The aim of this search is to find which of 15 crystals of space group F-43m that contain molybdenum has a density of 13.9 g/cm³, within 0.3 g/cm³. The density is calculated with PBEsol in GPAW 26.7.0 for one candidate at a time.

For all candidates the mean atomic mass is available in advance, as shown below.

\begin{tabular}{lr}
\hline
candidate & mean atomic mass (u) \\
\hline
TaNbMo4 & 109.6 \\
GaMo4Se8 & 83.5 \\
HfMoPbO6 & 64.2 \\
GaMo4S8 & 54.6 \\
LuNbMo4 & 108.6 \\
ZrTiIrMo & 106.8 \\
HfCo4Mo & 85.0 \\
TiAlWMo & 88.7 \\
ZrHfMo4 & 108.9 \\
Mn2PtMo & 100.2 \\
TiTaIrMo & 129.2 \\
TiVIrMo & 96.7 \\
AlMo4Se8 & 80.2 \\
CaHfMoO6 & 45.6 \\
SrHfMoO6 & 50.9 \\
\hline
\end{tabular}

Earlier results for crystals of space group F-43m that contain molybdenum indicate that a higher mean atomic mass mostly goes together with a higher density. The choice of candidates was based on this.

1. For GaMo4Se8, the first candidate, the density is 6.9 g/cm³.
2. Since the result lies below the target, the next candidate should have a higher mean atomic mass. This is TiTaIrMo, with 129.2 u, and its calculation gives 13.9 g/cm³.

This value meets the target within the tolerance, so this crystal is the one being looked for.